## The formation energy across crystals of three elements and the search for a target value

We have 12 crystals of three elements. We want one with a formation energy of -2.3534 eV/atom, give or take 0.1000 eV/atom. Each candidate is calculated in turn with r2SCAN+rVV10 in the unnamed code. For each candidate, earlier calculations provide the mean nearest-neighbour distance. These values are collected below.

```
candidate,structure,mean nearest-neighbour distance (Å)
CrCuBr4,P2/m,2.54
SnSiO3,P2/c,1.73
PtWS4,P2/m,2.40
Bi2Te2Se,R-3m,3.05
W3MoO8,P-6m2,2.03
LiTaO3,Cmcm,1.89
YAlO3,cubic perovskite,1.99
NiCu2Pt,P4/mmm,2.56
Ge7SnSe8,Cm,2.56
Mo4TeS7,Cm,2.43
TaNiSi4,R-3m,2.34
La4Te3S3,R3m,3.03
```

Earlier results on crystals of three elements help here. Where the mean nearest-neighbour distance is larger, the formation energy is mostly higher. The next candidate is chosen on this basis.

Starting with Bi2Te2Se, we obtain -0.3431 eV/atom. The result is too high. TaNiSi4 has a smaller mean nearest-neighbour distance, namely 2.34 Å. It comes out at -0.2113 eV/atom. The rule of thumb does not hold for TaNiSi4. Its result moved away from the target. Clearly, the mean nearest-neighbour distance is not the only factor. We are above the target. We pick a crystal with a smaller mean nearest-neighbour distance. That is SnSiO3, with 1.73 Å, and it gives -2.3362 eV/atom. With -2.3362 eV/atom, SnSiO3 reaches the target of -2.3534 eV/atom. The search ends after three runs.